The question addressed is at which thickness of a film with (110) faces the ionisation energy of CaO (rock salt) reaches 3.713 eV, within 0.009 eV. This is answered by PBE calculations in the unnamed code. The runs are limited to 3.4, 6.8, 10.2 and 13.7 Å, and no other settings can be calculated.

A first run was made at 10.2 Å, giving 3.658 eV. The result is too low. Since one run does not show which way to go, a second run was made at 3.4 Å, giving 3.829 eV. As the target is enclosed by the runs at 3.4 Å and 10.2 Å, the setting 6.8 Å between them was chosen. It gave 3.712 eV. The tolerance is met, so the search is ended here.